Goal: among 10 films that contain arsenic, find one whose ionisation energy is 4.692 eV, allowing 0.020 eV either way. We run PBE in VASP for one candidate at a time.

For each candidate, the mean nearest-neighbour distance is already known from earlier calculations:

```
candidate            crystal structure                    film  mean nearest-neighbour distance (Å)
GaInAsP(11-20)                    P3m1                   6.2 Å                                 2.44
AlGa2Sb2As(100)                   Imm2                   6.4 Å                                 2.59
Ga4SbAs2P(010)                      Cm                   4.1 Å                                 2.41
Al3SbAs2(010)                     Imm2                  12.5 Å                                 2.51
Mg2AsI(11-20)                      R3m                   8.9 Å                                 2.61
Ga6As5P(010)                        Cm                  18.2 Å                                 2.44
Al8BiSbAs4P2(11-20)                  –  8 Å, Bi at the surface                                 2.45
GaInSbAs(11-20)                    R3m                   6.6 Å                                 2.61
Ga2SbAs(11-20)                    P3m1                  10.6 Å                                 2.52
Al4GaSbAs4(11-20)                  R3m                   6.2 Å                                 2.49
```

For films that contain arsenic, earlier results suggest that the mean nearest-neighbour distance and the ionisation energy tend to move in opposite directions: a larger mean nearest-neighbour distance mostly means a lower ionisation energy. That guides which candidate to try.

We start with Al8BiSbAs4P2(11-20), which gives 5.001 eV.

That is too high. The next candidate, AlGa2Sb2As(100), has a larger mean nearest-neighbour distance (2.59 Å) and gives 4.699 eV.

This is close enough to the target of 4.692 eV, so the search ends with this crystal after two runs.